The task is to find the share of P replaced by As at which the lattice parameter c of Cs2SiP2 (Ibam) reaches 6.15 Å, within 0.01 Å. PBEsol calculations in GPAW provide the answer. The available runs cover 0, 25, 50, 75 and 100 % and no settings in between.

Starting at 25 %, the result is 6.22 Å. That is too high, and one run does not show which way to go, so the second run uses 0 %. It gives 6.16 Å. This lies within the tolerance around the target of 6.15 Å, so the search stops after two runs.